For Hf3Nb2N5 (R-3m), we look for the strain along [1-100] under uniaxial stress at which the density equals 11.989 g/cm³ within a tolerance of 0.005 g/cm³. The answer is found by running PBEsol calculations in VASP at several settings. The settings available for runs are -1, -0.5, 0, +0.5 and +1 %, and each run uses exactly one of them.

Starting at +0.5 %, the value obtained is 11.944 g/cm³. The value so far was too low, and since stretching a crystal usually lowers its density, the search moved to −0.5 %, which gave 11.992 g/cm³. As this lies within the tolerance of the target, the search ended at this point.